Objective: find the share of Si replaced by C at which the shear modulus of Si (diamond) reaches 74.24 GPa within 5.00 GPa. Each run is a PBE calculation in VASP 6.6.1. Runs are available only at the following settings: 0, 12.5, 62.5, 87.5 and 100 %.

The first run is made at 100 % and gives 516.20 GPa. The first run used a setting at one end of the available range and gave a value above the target. Only settings on one side remain. The next run uses 87.5 % and gives 334.84 GPa.

From a linear estimate the target lies at about 70 %. At 62.5 %, the nearest available setting, the value is 214.26 GPa. A straight line through the two most recent results crosses the target at approximately 33 %. Calculated at 12.5 %: 73.57 GPa. The result agrees with the target of 74.24 GPa within the tolerance. The search is complete after four runs.